Band gap as a selection criterion for crystals that contain caesium

A band gap of 2.5 eV, within 0.2 eV, is the target of this search among 11 crystals that contain caesium. For each candidate, the band gap is obtained from a separate PBE0@PBE calculation in GPAW. Relaxed structures from PBE served as input for the calculations reported here. Known values of the mean atomic mass for the candidates are collected in the table below.

```
candidate            structure  mean atomic mass (u)
Cs2Rb3KBr6                Cmmm                    87
Cs2GeF6                  Fm-3m                    50
CsBiO2                    R-3m                    93
CsLuS2                    R-3m                    93
CsClO3                     R3m                    43
Cs2Ca2Br3Cl3             P-6m2                    69
CsLiH4SO5                   Cm                    21
CsPbF3        cubic perovskite                    79
CsLaNF                     R3m                    76
Cs2Zn2Br3Cl3             P-6m2                    74
Cs2Au2Br3Cl3              Fmm2                   101
```

For crystals that contain caesium, it is known from earlier results that a higher mean atomic mass is mostly accompanied by a smaller band gap. This trend is used to select the next candidate.

The first candidate is CsLaNF, for which a band gap of 3.3 eV is obtained.

The last result exceeds the target. A candidate with a higher mean atomic mass is therefore calculated: Cs2Rb3KBr6 (87 u), which yields 5.9 eV.

The calculation of Cs2Rb3KBr6 does not follow the rule of thumb, as the result moved away from the target. Other factors besides the mean atomic mass are thus involved, and the search continues. A higher mean atomic mass is sought in the next candidate because the last result lies above the target. This leads to Cs2Au2Br3Cl3, with 101 u, which gives 1.9 eV.

This result is below the target, so a crystal with a lower mean atomic mass is taken next: CsBiO2, whose mean atomic mass is 93 u. It gives 2.4 eV.

This crystal is therefore accepted as the one looked for, and the search is concluded.